Which of 14 crystals with the Heusler structure had an elastic constant C11 of 75.97 GPa, within 10.00 GPa? To find out, we calculated the elastic constant C11 of one candidate at a time, using PET-OMat-S in UPET 0.3.1.

For each candidate, the mean nearest-neighbour distance was available from earlier calculations, and we gathered these values into the table below.

| candidate | mean nearest-neighbour distance (Å) |
|---|---|
| AgAuPd2 | 2.78 |
| Zr2HfAl | 3.01 |
| LiAlAg2 | 2.74 |
| Al2CuRh | 2.60 |
| Ni2CuSn | 2.59 |
| Li2GdIn | 3.00 |
| ScTaRu2 | 2.76 |
| Mn2ReSi | 2.49 |
| ScInNi2 | 2.72 |
| MgZn2Pd | 2.72 |
| Li2TlAg | 2.86 |
| TiCu2Ag | 2.65 |
| Li2TlPb | 3.05 |
| TiMnRh2 | 2.66 |

Among crystals with the Heusler structure, a larger mean nearest-neighbour distance had mostly gone together with a lower elastic constant C11 in earlier results. This pattern helped us decide which candidate to try.

We started with MgZn2Pd. Its elastic constant C11 was 87.90 GPa. Too high. We moved to a crystal with a larger mean nearest-neighbour distance and chose ScTaRu2, at 2.76 Å. Its result was 388.66 GPa. With ScTaRu2 the value went the wrong way, even though the rule of thumb said otherwise. The mean nearest-neighbour distance was clearly not the only factor. We kept searching. Since the value was too high, the next candidate needed a larger mean nearest-neighbour distance. We took Li2TlPb (3.05 Å), which gave 48.26 GPa. A straight line through the last two results put the target at a mean nearest-neighbour distance of about 3.03 Å. Of the candidates left, Zr2HfAl came nearest (3.01 Å), and it gave 81.58 GPa. Since this matched the target of 75.97 GPa closely enough, we had found the crystal we wanted.